Picking a crystal from crystals of space group P3 to match a set band gap

Here I look among 9 crystals of space group P3 for one with a band gap of 1.7 eV within 0.2 eV, calculating each candidate in turn with PBEsol in CP2K.

Here is the volume per atom of each candidate as known from earlier calculations.

| candidate | volume per atom (Å³) |
|---|---|
| Si3SnO8 | 17.290 |
| Ta2NbN3 | 11.188 |
| Ta2WN3 | 10.982 |
| Ta2VN3 | 10.542 |
| HfSi2PbO8 | 21.273 |
| TiSi3O8 | 16.986 |
| Ta2RuN3 | 11.037 |
| HfSi2GeO8 | 18.619 |
| Si2Sb3AsO14 | 14.555 |

In earlier results for crystals of space group P3, the band gap is mostly larger when the volume per atom is larger. This tells me which candidate to try.

1. My first choice is HfSi2GeO8, which gives 4.4 eV.
2. To bring the value down I need a smaller volume per atom, so I calculate Ta2NbN3 (11.188 Å³) and find 0.0 eV.
3. I draw a straight line through the last two results. It meets the target at a volume per atom near 14.059 Å³, so I take Si2Sb3AsO14, with 14.555 Å³, and get 1.6 eV.

This is the crystal I was looking for, found after three runs.